**The minimum optical phonon frequency of crystals of space group P3m1 and a search for a target value**

Using UPET with PET-MAD-S 1.6+D3(BJ), the minimum optical phonon frequency is calculated for one candidate at a time, to find which of 9 crystals of space group P3m1 has a value of 73 cm⁻¹, within 3 cm⁻¹.

Each candidate's mean atomic mass is known in advance and appears in the table below.

```
candidate   mean atomic mass (u)
GaAlAs2                    61.64
ZrPbN2                     81.61
Zn2NCl                     45.05
TiPbN2                     70.77
Cd4Hg2TeS5                 94.89
Sn3Se2S4                   71.37
Hf3TiSe4S4                 85.62
SiSnSe3S                   69.29
HfPbN2                    103.43
```

Earlier results for crystals of space group P3m1 show that those with a higher mean atomic mass mostly have a lower value of the minimum optical phonon frequency. This was used to guide the choice of candidates.

1. The search starts with Hf3TiSe4S4, which gives 13 cm⁻¹.
2. This is too low, so the next candidate has a lower mean atomic mass: Zn2NCl, with 45.05 u. It gives 79 cm⁻¹.
3. The result lies above the target, so GaAlAs2 is tried next, as its mean atomic mass is higher (61.64 u). It gives 69 cm⁻¹.

Since no untried candidate has a mean atomic mass between 45.05 u and 61.64 u, which is where the results and the search rule place the wanted crystal, the search ends without a result. GaAlAs2 came closest, with 69 cm⁻¹.